# Searching among sheets that contain selenium for a given electron affinity

The task is to find, among 13 sheets that contain selenium, a crystal whose electron affinity is 4.0 eV within 0.1 eV. Each candidate is calculated in turn with PBE+D3(BJ), using CP2K.

Earlier calculations have provided the band gap for every candidate. These are collected in the following table.

| candidate | form | band gap (eV) |
|---|---|---|
| BiSb3Te2Se4 | single layer | 0.88 |
| BiSbTe2Se | 3 layers | 0.34 |
| SnSe2 | 4 layers | 0.45 |
| Bi2Te2Se | 3 layers | 0.39 |
| Ga8Se7S | single layer | 2.04 |
| Sb2Se3 | 3 layers | 0.18 |
| GeAsSe | 2 layers | 1.61 |
| Sn2Se3S | single layer | 0.75 |
| Sn3Se4S2 | 2 layers | 0.76 |
| GeSnSe4 | single layer | 0.26 |
| Ga4TeSe2S | 2 layers | 1.34 |
| Al8Te2Se5S | single layer | 1.84 |
| SnAsSe | single layer | 1.76 |

We are guided by earlier results for sheets that contain selenium: within this group, a larger band gap mostly goes with a smaller electron affinity.

Take SnSe2 first. Its calculated electron affinity is 5.4 eV.

To bring the value down, we move to SnAsSe, whose band gap of 1.76 eV is larger. Its result is 4.0 eV.

This is the crystal that meets the target of 4.0 eV, and we stop after two runs.